The aim was to find the share of In replaced by Ga at which the mean nearest-neighbour distance of In8Se5S3 (single layer) reached 2.520 Å, within 0.010 Å. Calculations with MACE-MPA-0 in MACE were used to answer this. The set of settings at which runs could be made was restricted to 0, 25, 50, 87.5 and 100 %.

The search began at 50 %, which gave 2.495 Å. Being too low, the first result alone did not indicate which way to move. A second run at 100 % gave 2.419 Å. A straight line through the last two runs reached the target at about 34 %. The nearest setting available was 25 %, which gave 2.555 Å. No available setting met the tolerance. Settings 25 % and 50 % were neighbours whose results bracketed the target of 2.520 Å, yet both fell outside the tolerance. The closest result, 2.495 Å, came from 50 %. Linear interpolation between them placed the target at about 40 %.